Choosing among crystals that contain sodium to match a set minimum direct gap

This page records a search among 9 crystals that contain sodium for a minimum direct gap of 4.8 eV, with a tolerance of 0.2 eV. Each candidate is calculated in turn with WC in FLEUR MaX-R8.1. The geometries used here come from an earlier relaxation with PBE. We already have the mean atomic mass for all the candidates. It is given in the table below.

```
candidate           mean atomic mass (u)
KNaTaNbO6 (Pmmm)                    43.2
Cs2NaYF6 (Fm-3m)                    49.2
NaLaZrTiO6 (P2/m)                   39.7
Cs2NaBiF6 (Fm-3m)                   61.2
NaScF4 (R-3m)                       24.0
NaBiTeSe (R3m)                     109.6
Na2HgO2 (I4/mmm)                    55.7
NaLiICl (R3m)                       48.1
NaLi4Tl3S4 (P-43m)                  66.0
```

Earlier results for crystals that contain sodium show that those with a higher mean atomic mass mostly have a smaller minimum direct gap, which guides the choice. We start with Na2HgO2, which gives 1.8 eV. The result is too low. Choosing a lower mean atomic mass, we take NaScF4, whose mean atomic mass is 24.0 u, and get 6.1 eV. The last two results, taken on a straight line, reach the target at a mean atomic mass of approximately 33.6 u. The candidate closest to this value is NaLaZrTiO6 (39.7 u), for which the result is 2.3 eV. We have stopped the search here. The closest value we found was 6.1 eV, for NaScF4, whereas the results to date and the guiding rule put the mean atomic mass of the wanted crystal between 24.0 u and 39.7 u. None of the candidates not yet tried lies within that window.